# Selecting from crystals of space group C2/m by band gap

This search goes through 15 crystals of space group C2/m, calculating the band gap of each in turn with PBEsol in the unnamed code, until one reaches 1.9 eV within 0.2 eV. Known values of the formation energy, from earlier calculations, for each candidate:

```json
[
  {"candidate": "SrCaCd4P4", "formation energy (eV/atom)": -0.60},
  {"candidate": "Mg2V2O7", "formation energy (eV/atom)": -2.59},
  {"candidate": "Y2InCu3O6", "formation energy (eV/atom)": -1.97},
  {"candidate": "YNbO4", "formation energy (eV/atom)": -3.15},
  {"candidate": "Mn3As2", "formation energy (eV/atom)": -0.17},
  {"candidate": "Ca5Zn2O7", "formation energy (eV/atom)": -2.53},
  {"candidate": "SrScC4", "formation energy (eV/atom)": -0.01},
  {"candidate": "LiGaCo2O4", "formation energy (eV/atom)": -1.12},
  {"candidate": "GeSn", "formation energy (eV/atom)": 0.08},
  {"candidate": "ScGa4In3O12", "formation energy (eV/atom)": -2.03},
  {"candidate": "Ge3C", "formation energy (eV/atom)": 0.48},
  {"candidate": "ZrSiO4", "formation energy (eV/atom)": -3.04},
  {"candidate": "NaIn3Ag2S6", "formation energy (eV/atom)": -0.57},
  {"candidate": "Na5In3O4", "formation energy (eV/atom)": -0.98},
  {"candidate": "Na3Y2ScO6", "formation energy (eV/atom)": -2.86}
]
```

The choice is guided by earlier results for crystals of space group C2/m: where the formation energy is higher, the band gap is mostly smaller. First up: LiGaCo2O4, with a band gap of 0.0 eV. Since the result falls short of the target, Ca5Zn2O7 follows, with a lower formation energy of −2.53 eV/atom, and yields 3.0 eV. Linear estimate: a formation energy near −2.01 eV/atom. The closest remaining candidate is ScGa4In3O12 at −2.03 eV/atom, which yields 1.9 eV. This crystal is the one sought, matching 1.9 eV. The search ends after three runs.